Strain normal to the plane of Cu8SbAs3 (Amm2) as a function of biaxial strain in the (010) plane, and where it meets the target

The question here is at which biaxial strain in the (010) plane the strain normal to the plane of Cu8SbAs3 (Amm2) reaches -1.1 %, within 0.1 %. I answered it with r2SCAN calculations in VASP. Keep in mind that we can run it at -1, -0.5, +0.5 and +1 %, and at no other setting.

At -1 %, the first calculation gave 1.0 %. Up to now the value is too high. It is known that a crystal that is stretched in a plane usually gets thinner across it. Following that, the search moves on to -0.5 %, where the result is 0.5 %. A linear estimate from the last two runs gives about +1.10 %. The next run was therefore at +1 %, the nearest available setting, with a result of -1.1 %. That meets the target within the tolerance, so there was no need to go further. In all, the search used three runs.